For 11 crystals that contain iron, the question is which one has a Fermi velocity of 2.625 ×10⁵ m/s, give or take 0.070 ×10⁵ m/s. The Fermi velocity of each candidate is calculated in turn with WC in Quantum ESPRESSO 7.5. For the crystal structures, a prior relaxation with PBE was used.

Known values of mean atomic mass for all candidates are listed here.

| candidate | structure | mean atomic mass (u) |
|---|---|---|
| FeNi2Pt | P4mm | 92.08 |
| FeO | P4_2/mmc | 35.92 |
| Fe3Pt | Cu3Au type | 90.65 |
| FeCo3 | P-6m2 | 58.16 |
| MnFe2Pt | P3m1 | 90.43 |
| MnFeNi2 | Pmmm | 57.04 |
| FeO | rock salt | 35.92 |
| Fe2CoPd | P4/mmm | 69.26 |
| Fe3Pd | P-6m2 | 68.49 |
| FePt | P4/mmm | 125.46 |
| MnFe2Co | P3m1 | 56.39 |

Within crystals that contain iron, earlier results point to a higher Fermi velocity for those with a higher mean atomic mass, in most cases. This serves as a guide in the search.

A first calculation for MnFeNi2 yields a Fermi velocity of 1.471 ×10⁵ m/s. Since the value is below the target, a candidate with a higher mean atomic mass is chosen: MnFe2Pt, at 90.43 u. Its result is 2.648 ×10⁵ m/s. With this result, the search has found its crystal.